The question is at which biaxial strain in the (0001) plane the maximum zone-centre phonon frequency without LO shift of LiNbO3 (R3c) reaches 869 cm⁻¹. A tolerance of 2 cm⁻¹ is allowed. Calculations with PET-MAD-S 1.6 in UPET answer it. The search is limited to the settings -3, -1.5, 0, +1.5 and +3 %.

A run at +3 % comes first. It returns 852 cm⁻¹. An extreme setting was tried first. The value there is too low. Only one direction is left open. Setting +1.5 % is run next. It yields 855 cm⁻¹. The direction was right, the step too short. We go on to 0 %. The value is 861 cm⁻¹. The linear estimate from the last two runs is about -2.0 %. We run the nearest setting, -1.5 %. The result is 869 cm⁻¹. This is within the tolerance. The search ends.

The table lists every run described above, in the order in which it was made.

```
strain (%)  max. phonon at Γ, no LO shift (cm⁻¹)
3                                            852
1.5                                          855
0                                            861
-1.5                                         869
```